Here is how I searched the 11 crystals that contain selenium for one with a density of 5.0 g/cm³, to within 0.1 g/cm³. Each density was calculated separately with PBE+D3(BJ) in VASP 6.6.1.

The table below lists the mean atomic mass of each candidate, which was already known.

```
candidate,structure,mean atomic mass (u)
NbWSe2S2,P3m1,83.1
VSn2Se5S,Cm,79.5
ReMoSeS3,Pmm2,76.2
GaSbTeSe2,R3m,95.4
Mo2Te3Se,Pm,108.9
Bi3SbSe6,R3m,122.3
TiPSe3,R-3,63.2
Ti2W2Se7S,Pm,87.4
LiBSe2,R3m,43.9
Al2GaInSe6,Cm,71.2
Sb3AsTe3Se3,R3m,106.0
```

In earlier results for crystals that contain selenium, the ones with a higher mean atomic mass mostly have a higher density too, so I picked candidates with that in mind.

To begin with I took Ti2W2Se7S, which gave 7.2 g/cm³. Since the result was above the target, I moved to LiBSe2, with a lower mean atomic mass of 43.9 u, and got 4.1 g/cm³. The last two results, joined by a straight line, point to a mean atomic mass of about 56.5 u. Among the remaining crystals TiPSe3 is closest, with 63.2 u, and it gave 5.0 g/cm³. That matches 5.0 g/cm³, so this crystal is the one the search was after.